Which biaxial strain in the (001) plane gives Zn5HgSe6 (Pm) a mean nearest-neighbour distance of 2.4646 Å? The tolerance is 0.0008 Å. Runs with PBEsol in VASP settle this. Each run must use one of the settings -1, 0, +1 and +2 %.

Starting at 0 % gives a value of 2.4540 Å. The result up to now is too low. The relevant fact is that stretching a crystal usually moves its atoms apart. This points toward +1 %. At +1 % the value is 2.4594 Å. The last two runs define a straight line. It meets the target at about +2.0 %. At +2 %, the nearest setting, the value is 2.4642 Å. The result matches the target of 2.4646 Å within the tolerance. The search stops after three runs.